## Zn2BrN (Pnma): band gap against biaxial strain in the (100) plane

At what biaxial strain in the (100) plane does the band gap of Zn2BrN (Pnma) reach 1.864 eV, within 0.020 eV? To be settled by PBE calculations in Quantum ESPRESSO 7.5. Calculations are limited to the settings -2.4, -1.2, 0, +1.2 and +2.4 %.

At 0 % the result is 1.980 eV. The value is too high, but a single run gives no direction. Tried -1.2 % next and got 2.065 eV. Drawing a straight line through the last two points puts the target near +1.6 %. The closest setting on offer is +1.2 %. Result: 1.866 eV. This is close enough to 1.864 eV, so the search ends here, after three runs.